## Which of the crystals that contain germanium has the wanted bulk modulus

Here, 12 crystals that contain germanium are candidates, and the task is to find one whose bulk modulus is 71 GPa, within 5 GPa. Bulk modulus is calculated for each in turn with rev-vdW-DF2 in CP2K.

From earlier calculations, the mean nearest-neighbour distance is known for every candidate:

| candidate | structure | mean nearest-neighbour distance (Å) |
|---|---|---|
| CaGeO3 | cubic perovskite | 2.05 |
| SiGe | R-3m | 2.42 |
| Ge2SeS | Pm | 2.58 |
| Si3Ge5Pb2 | I-4m2 | 2.53 |
| GeO2 | rutile | 1.91 |
| Sc4GeTe7 | P-3m1 | 2.90 |
| GeSe | R-3m | 2.60 |
| ScGe2SbTe5 | R3m | 2.91 |
| GeSnTeSe | R3m | 2.89 |
| SrGeO3 | cubic perovskite | 2.09 |
| Ge2Sn2TeSe3 | Pm | 2.73 |
| Ge2TeS | P4/mmm | 2.90 |

The choice is guided by earlier results for crystals that contain germanium: those with a larger mean nearest-neighbour distance mostly have a lower bulk modulus.

The first candidate is GeSe, with a bulk modulus of 30 GPa. Since the result is too low, SiGe is chosen for its smaller mean nearest-neighbour distance (2.42 Å). It gives 73 GPa. Here the result falls within the tolerance, identifying this crystal as the one looked for.